Finding the biaxial strain in the (001) plane at which ScTaMo2 (P2/m) reaches a target Fermi velocity

At which biaxial strain in the (001) plane the Fermi velocity of ScTaMo2 (P2/m) comes to 4.197 ×10⁵ m/s, within 0.020 ×10⁵ m/s, is settled here by calculations with PBE in GPAW 26.7.0. Within this work, runs are possible at -2, -1, 0, +1 and +2 % and at no other settings.

At 0 %, the first run yields 4.100 ×10⁵ m/s.

Since the value is too low and one run alone cannot show the direction, a second run follows at +2 %, giving 3.896 ×10⁵ m/s.

The last two runs, joined by a straight line, place the target at about -1.0 %. At -1 %, the nearest setting to that, the result is 4.190 ×10⁵ m/s.

Here the tolerance is met, and the search stops after three runs in total.

Gathered here, in order of execution, are all the runs discussed in the preceding paragraphs.

```
strain (%)	mean Fermi velocity (×10⁵ m/s)
0	4.100
2	3.896
-1	4.190
```